Calculations with r2SCAN (VASP 6.6.1) were run on one candidate after the other to find which of 10 crystals of space group I4/mmm has a density of 5.4 g/cm³, with a tolerance of 0.4 g/cm³. The mean atomic mass is already known for every candidate and is listed below.

```
candidate	mean atomic mass (u)
Cd3PbSe2S2	95.8
NaSn2	86.8
LiAu3	149.5
LiCu3	49.4
GaRe3	157.1
LuAl8Cu4	49.6
HfPb2Se4	129.8
Zn3Sn	78.7
Al2Ir	82.1
AlRe2	133.1
```

For crystals of space group I4/mmm, earlier results indicate that the density is mostly higher where the mean atomic mass is higher. This relation was used to choose candidates. First in line is LiAu3, yielding 15.1 g/cm³. As the value is above the target, Zn3Sn is chosen next for its lower mean atomic mass of 78.7 u, and it gives 7.4 g/cm³. A linear estimate from the last two results places the target near a mean atomic mass of 60.3 u, so LuAl8Cu4, at 49.6 u the closest among those left, is calculated next. It yields 5.6 g/cm³. This matches 5.4 g/cm³ within the tolerance, and the search ends with this crystal.